At what pressure does the density of CaMn2Sb2 (P-3m1) reach 5.528 g/cm³, within 0.030 g/cm³? We answer this with calculations using PBE in the unnamed plane-wave code. Only the following settings are available for runs: 0, 2, 4 and 6 GPa.

The first run, at 0 GPa, gives 5.093 g/cm³. At this stage the value is too low. Physics helps with the next step: pressure raises the density. We therefore choose 4 GPa, which gives 5.517 g/cm³. Since this is within the tolerance, the search is finished after two runs.